Which of 10 crystals that contain cadmium has a Young's modulus of 30 GPa, within 3 GPa? To find out, I calculated the Young's modulus for one candidate at a time. I used SevenNet-0 in SevenNet 0.13.0.

Earlier calculations provide the mean nearest-neighbour distance of all candidates. These values are listed below.

```
candidate   structure  mean nearest-neighbour distance (Å)
CdO          wurtzite                                2.226
MgCd2NiO4        P3m1                                2.058
MgZn2CdO4       P-42m                                2.036
AlGaCdSe4         I-4                                2.471
Cd2HgS3          Imm2                                2.581
Ba4MgCdSn2       R-3m                                3.651
MnCd2NiS4        P3m1                                2.374
Sc2Zn2CdO6        R3m                                2.046
Ba4ZnCdSn2       R-3m                                3.615
ZnCdO2            R3m                                2.052
```

Among crystals that contain cadmium, a larger mean nearest-neighbour distance mostly goes with a lower Young's modulus. This is known from earlier results. It helps us choose the next candidate.

The first crystal to be calculated is MgCd2NiO4. It gives 58 GPa. The last result is above the target. So I looked for a larger mean nearest-neighbour distance. Cd2HgS3 has a mean nearest-neighbour distance of 2.581 Å and gives 28 GPa. This crystal meets the target. No further candidates need to be checked.